Candidates are 10 crystals that contain zinc. Want band gap at 1.734 eV, within 0.100 eV. LDA in ABINIT 10.8.3, one at a time. Relaxation was done separately, with PBEsol.

Mean atomic mass for all candidates, known beforehand:

| candidate | structure | mean atomic mass (u) |
|---|---|---|
| MgZn2O3 | Cmc2_1 | 33.8 |
| Ca2ZnCl2O2 | I4/mmm | 35.5 |
| ZnPbO2 | P4/nmm | 76.1 |
| LiZnPS4 | I-4 | 33.1 |
| ZnSnO3 | R32 | 46.4 |
| K4ZnP2 | R-3m | 40.5 |
| ZnNiPt2 | P4/mmm | 128.6 |
| MgZnGe2O4 | Pm | 37.4 |
| Mg2ZnO3 | P-3m1 | 27.0 |
| Sc2ZnPd | Heusler | 65.4 |

We pick using a trend seen before in crystals that contain zinc. Those with a higher mean atomic mass mostly have a smaller band gap. The trend is not assumed beyond crystals that contain zinc.

First candidate: ZnNiPt2. Band gap: 0.000 eV. Under target, so lower mean atomic mass next. Candidate ZnPbO2, mean atomic mass 76.1 u. Result: 0.354 eV. Too low a result points to a lower mean atomic mass, and Ca2ZnCl2O2, at 35.5 u, is calculated next, yielding 1.947 eV. From the last two results, a straight line points to a mean atomic mass of about 40.9 u. Ran K4ZnP2 (40.5 u): 0.863 eV. This is below the target, so a crystal with a lower mean atomic mass is next: MgZnGe2O4, with 37.4 u. It gives 1.776 eV. The crystal we looked for is found. The search ends.